**Finding the thickness of a film with (110) faces at which FeSi (CsCl type) reaches a chosen density of states near the Fermi level**

For FeSi (CsCl type), the question is what thickness of a film with (110) faces gives a density of states near the Fermi level of 0.34 states/eV per atom, within 0.02 states/eV per atom. Runs at different settings were calculated in VASP 6.6.1 with rMS-RPBEl. Before these calculations, the crystal structures were relaxed with r2SCAN, which is another method. It should be kept in mind that runs are possible only at 5.8, 9.7, 13.5 and 17.4 Å.

At 13.5 Å, the first calculation gives 0.29 states/eV per atom.

This is lower than the target. To see which direction helps, a second run is made at 9.7 Å, with a result of 0.34 states/eV per atom. The result is within the tolerance, so the search is complete after two runs.